## A worked search: volume per atom across crystals of space group Cmmm

Our question: which of 12 crystals of space group Cmmm has a volume per atom of 25.2 Å³, within 0.7 Å³? We calculate the volume per atom for one candidate at a time, with PBE in VASP.

The table below lists the mean atomic mass of each candidate. These values are already known.

```
candidate,mean atomic mass (u)
ZnH2,22.47
Hg,200.59
HoAuF4,72.98
Mg2BeS3,25.63
GaB8,17.36
TeSe3,91.13
B3I2,57.25
Si4Sn,46.21
WC4,46.38
Ga3B2As,50.95
ZrH4,19.05
Sb3Se,111.06
```

In earlier results for crystals of space group Cmmm, mean atomic mass and volume per atom mostly rise together. So we pick candidates by their mean atomic mass.

Our first calculation is for WC4. It gives 11.2 Å³. Since the value is too low, a crystal with a higher mean atomic mass is chosen next. This is Sb3Se, with 111.06 u, and it gives 26.0 Å³. Fit a straight line to the last two points. The target falls at a mean atomic mass of roughly 107.56 u. We pick TeSe3 (91.13 u), the nearest one left. We get 25.1 Å³. That is our crystal. In total we made three runs.